Calculations with WC in Elk search 10 crystals that contain chlorine for a minimum direct gap of 2.9 eV, within 0.2 eV, one candidate at a time. Before these calculations, the crystal structures had been relaxed with PBEsol. The following table gives the known mean atomic mass of all candidates.

```
candidate,structure,mean atomic mass (u)
KCl,rock salt,37
RbCl,rock salt,60
Ba2PCl,R-3m,85
Ba2AsCl,R-3m,96
CsCl,rock salt,84
NaAgCl2,P4/mmm,50
LiCl,rock salt,21
NaCl,rock salt,29
AgCl,rock salt,72
K2AgCl3,P-3m1,49
```

The choice follows a trend from earlier results for crystals that contain chlorine: those with a higher mean atomic mass mostly have a smaller minimum direct gap.

We begin with KCl and obtain 5.2 eV. The value lies above the target, and AgCl, with a higher mean atomic mass of 72 u, comes next. The calculation yields 3.0 eV. This matches the target of 2.9 eV, and the search stops after two runs.